We look among 10 films that contain lead for an ionisation energy of 6.45 eV within 0.10 eV, calculating one candidate after another with PBEsol in Quantum ESPRESSO 7.5. The table lists the mean nearest-neighbour distance of every candidate, as known from earlier calculations.

| candidate | crystal structure | film | mean nearest-neighbour distance (Å) |
|---|---|---|---|
| Pb4SeS3(10-10) | R-3m | 3.6 Å | 2.659 |
| YVPb2O6(010) | Amm2 | 12.4 Å | 1.972 |
| PbCl2(100) | Pnma | 11.3 Å | 2.781 |
| CdPb4Te4S(11-20) | R3m | 8.8 Å | 2.879 |
| PbO2(100) | Pbcn | 5.1 Å | 2.050 |
| Pb3Te2Se(10-10) | P-3m1 | 7.8 Å | 2.957 |
| MoPbO4(001) | I4_1/a | 6.0 Å | 1.889 |
| Pb5Se2S3(11-20) | R-3m | 4.2 Å | 2.729 |
| GePb4Te4Se(11-20) | R3m | 6.6 Å | 2.839 |
| ZrTiPb2O6(010) | Amm2 | 12.0 Å | 2.029 |

The choice is guided by earlier results for films that contain lead: a larger mean nearest-neighbour distance mostly means a lower ionisation energy. The first candidate is Pb5Se2S3(11-20), with an ionisation energy of 4.82 eV. Too low, hence ZrTiPb2O6(010), with mean nearest-neighbour distance 2.029 Å, which is smaller. It gives 5.50 eV. Below the target, so a smaller mean nearest-neighbour distance is needed: MoPbO4(001), at 1.889 Å, gives 7.09 eV. A linear estimate places the target near a mean nearest-neighbour distance of 1.945 Å. Of the remaining candidates, YVPb2O6(010) (1.972 Å) is closest and yields 6.19 eV. Result: none found. The results so far and the search rule place the wanted mean nearest-neighbour distance between 1.889 Å and 1.972 Å, but no untried candidate lies in that range. Closest: YVPb2O6(010), with 6.19 eV.